Screening crystals of space group C2/m by shear modulus

Which of these 12 crystals of space group C2/m has a shear modulus of 92.9 GPa, give or take 2.0 GPa? We work through them one by one with rigid-ion Morse runs in LAMMPS. The table below gives the volume per atom of each candidate, taken from earlier calculations.

```
candidate  volume per atom (Å³)
Ca2ZrTiO6                 12.23
Sr3Ca2O5                  15.57
Al4SnO8                   10.21
MgCo3O4                    9.54
Al2O3                      8.93
Al4SiO8                    9.24
Mg5Zn2O7                   9.39
Al4GeO8                    9.57
ZrSi2GeO8                  9.64
Ba4ZrSnO8                 16.71
TiZnO3                    11.43
BaZr2O5                   15.35
```

In earlier results for crystals of space group C2/m, those with a larger volume per atom mostly showed a lower shear modulus. So we lean on the volume per atom when choosing.

1. Run 1 is ZrSi2GeO8, and the shear modulus comes out as 134.1 GPa.
2. Too high, so we chose BaZr2O5, with a larger volume per atom of 15.35 Å³. It gives 66.5 GPa.
3. Going by a linear estimate, the target sits at a volume per atom of about 13.12 Å³. We ran Ca2ZrTiO6 (12.23 Å³), the closest left, and got 91.2 GPa.

This one fits 92.9 GPa within the tolerance, so the search ends here after three runs.